Calculations with r2SCAN in the unnamed code were made, one candidate at a time, to find which of 12 crystals that contain zinc reached a maximum zone-centre phonon frequency without LO shift of 386 cm⁻¹, within 30 cm⁻¹. For each candidate, the mean nearest-neighbour distance from earlier calculations is collected in the table below.

```
candidate    structure  mean nearest-neighbour distance (Å)
ZnHg2Te3          Imm2                                 2.71
ZnIn2SiO6       P4/mmm                                 1.94
ZnCd2Se2S        I-4m2                                 2.51
ScZn2Au        Heusler                                 2.75
Zn4SiGeO8          I-4                                 1.77
ZnCd3HgTe5          Cm                                 2.76
Zn2CdHgS4          R3m                                 2.40
Na2Zn           I4/mcm                                 2.93
Zn2Hg2SeS3        P3m1                                 2.42
Zn3CdTe2Se2       P3m1                                 2.55
ZnHgTeS          P-4m2                                 2.53
ZnAu2O4       I4_1/amd                                 1.96
```

For crystals that contain zinc, a larger mean nearest-neighbour distance had mostly coincided with a lower maximum zone-centre phonon frequency without LO shift in earlier results, so candidates were selected with this in mind. For the first candidate, Zn3CdTe2Se2, the calculation gave a maximum zone-centre phonon frequency without LO shift of 223 cm⁻¹. This was too low, so a crystal with a smaller mean nearest-neighbour distance was tried next: Zn2Hg2SeS3, with a mean nearest-neighbour distance of 2.42 Å. It gave 326 cm⁻¹. A straight line through the last two results placed the target at a mean nearest-neighbour distance of about 2.34 Å. Of the remaining candidates, Zn2CdHgS4 came nearest, with 2.40 Å, and gave 334 cm⁻¹. Since the result was too low, the next candidate was chosen with a smaller mean nearest-neighbour distance. This was ZnIn2SiO6 (1.94 Å), which gave 865 cm⁻¹. This was too high, so a crystal with a larger mean nearest-neighbour distance was tried next: ZnAu2O4, with a mean nearest-neighbour distance of 1.96 Å. It gave 708 cm⁻¹. The closest value obtained was 334 cm⁻¹, for Zn2CdHgS4. The results up to that point, read together with the rule used to choose candidates, indicated that the wanted crystal would have a mean nearest-neighbour distance between 1.96 Å and 2.40 Å. Because no remaining candidate had a mean nearest-neighbour distance within that range, the search was concluded after five runs without a match.